Selecting by mean nearest-neighbour distance from a set of crystals of space group F-43m

Among 15 crystals of space group F-43m, one with a mean nearest-neighbour distance of 1.5131 Å, within 0.0400 Å, is to be found. Candidates are calculated one by one with PBE in the unnamed plane-wave code.

The following table gives the known mean atomic mass of each candidate.

```
candidate   mean atomic mass (u)
NbTeS                       84.2
Mn2CoSi                     49.2
BaLiLuTeO6                  54.3
CoRe2Si                    114.9
TaTeS                      113.5
BaSrZrTiO6                  46.0
BaLaAgTeO6                  60.8
RbBH4                       16.7
HfSiO4                      45.1
Ga2SbP                      73.0
Mn2FeCo                     56.2
LiZr4CuS8                   49.4
LaAgPbTeO6                  67.8
AlCo4SiO8                   29.9
Li2GaPt                     69.7
```

Among crystals of space group F-43m, a higher mean atomic mass mostly goes with a larger mean nearest-neighbour distance, according to earlier results. This helps us choose the next candidate.

Starting with HfSiO4, we find a mean nearest-neighbour distance of 1.6843 Å. The result is above the target. The next candidate should have a lower mean atomic mass, so we take AlCo4SiO8 (29.9 u) and obtain 1.8108 Å. The value for AlCo4SiO8 is further from the target than before. This shows that the mean atomic mass alone does not fix the result, and the search continues. We are above the target, so we move to RbBH4, with a lower mean atomic mass of 16.7 u. Its result is 1.5228 Å. Since this crystal meets the target, the search is finished after three runs.